### Finding the biaxial strain in the (100) plane at which NbVO4 (Cmmm) reaches a target strain normal to the plane

To find the biaxial strain in the (100) plane that brings the strain normal to the plane of NbVO4 (Cmmm) to 0.3 % (tolerance 0.1 %), we ran a series of PBE calculations in VASP 6.6.1. Only the settings -2, -1, +1 and +2 % are accessible in the present set of runs.

Our initial setting of +2 % gives -0.7 %. At this stage the result was too low. It is known that a crystal that is stretched in a plane usually gets thinner across it, so -1 % was chosen next, giving 0.3 %. Since this result is within the tolerance, no further runs were needed. In total, the search took two runs.